Screening crystals that contain vanadium by elastic constant C11

Among 11 crystals that contain vanadium, one with an elastic constant C11 of 540.9 GPa is sought. The tolerance is 10.0 GPa. Candidates are calculated one after the other with SevenNet-l3i5 in SevenNet.

Each candidate already has a calculated formation energy. The values are as follows.

```
candidate  structure  formation energy (eV/atom)
VNi2Si       Heusler                       -0.36
V2ZnAl        P4/mmm                       -0.12
Zr2V2C3N        R-3m                       -0.69
Ta4V2C3N3      P-62m                       -0.65
V6FePt          Pm-3                       -0.29
ZrVC             R3m                       -0.48
TiV4CN4         P3m1                       -1.07
VMo2C3         P-6m2                       -0.23
TaV2MoCN3       P3m1                       -0.66
VFe3N          Pm-3m                       -0.18
VWC             P3m1                       -0.27
```

Earlier results for crystals that contain vanadium show a trend. Those with a higher formation energy mostly have a lower elastic constant C11. This guides the choice. The rule applies only to crystals that contain vanadium. Ta4V2C3N3 is calculated first. Its elastic constant C11 is 383.1 GPa. The result is below the target. So a crystal with a lower formation energy comes next: TiV4CN4, at -1.07 eV/atom. It yields 537.1 GPa. This crystal is the one sought. The search ends.